Al2BAs3 (I-4m2): finding the right biaxial strain in the (110) plane for a target mean nearest-neighbour distance

Looking for the biaxial strain in the (110) plane that puts the mean nearest-neighbour distance of Al2BAs3 (I-4m2) at 2.2932 Å to within 0.0006 Å, using PBEsol calculations in GPAW. The available settings are limited to -1.5, -1, -0.5 and 0 %, and the answer must be sought among these.

At 0 % the first run comes out at 2.3014 Å. The value so far is too high. Since stretching a crystal usually moves its atoms apart, the next run uses −0.5 %, which gives 2.2975 Å. Drawing a straight line through the last two points puts the target near −1.05 %. So next is −1 %: 2.2936 Å. Close enough to 2.2932 Å, so we're done.

For the record, every run described so far is listed below in the order it was done.

| strain (%) | mean nearest-neighbour distance (Å) |
|---|---|
| 0 | 2.3014 |
| −0.5 | 2.2975 |
| −1 | 2.2936 |